Target: a density of 2.36 g/cm³ for GaN5O14 (I-4), with a tolerance of 0.01 g/cm³. We vary the biaxial strain in the (001) plane and calculate each case with r2SCAN+D3(BJ) in VASP. Only 0, +1.5, +3 and +4.5 % are possible settings for a run here.

The first run, at +3 %, gives 2.40 g/cm³. The current value is too high, and stretching a crystal usually lowers its density. So the next run uses +4.5 %. The result is 2.36 g/cm³. That is within the tolerance, so the search stops here.